Out of 11 crystals of the Cu3Au type, one with a density of 8.792 g/cm³ is wanted, within 0.400 g/cm³. The density of each candidate is calculated separately, with r2SCAN+rVV10 in VASP. The known mean atomic mass of all candidates is listed below.

| candidate | mean atomic mass (u) |
|---|---|
| MnPt3 | 160 |
| YTl3 | 176 |
| InPd3 | 109 |
| YPd3 | 102 |
| Cd3Pd | 111 |
| NiPt3 | 161 |
| MnPd3 | 94 |
| MnNi3 | 58 |
| Ni3Ge | 62 |
| V3Ag | 65 |
| ZrNi3 | 67 |

Earlier results for crystals of the Cu3Au type show that those with a higher mean atomic mass mostly have a higher density. This guides the choice of candidates. A first calculation for NiPt3 gives a density of 18.810 g/cm³. That is too high. A candidate with a lower mean atomic mass is needed, so MnNi3 (58 u) comes next and gives 8.650 g/cm³. This crystal meets the requirement, and the search ends here.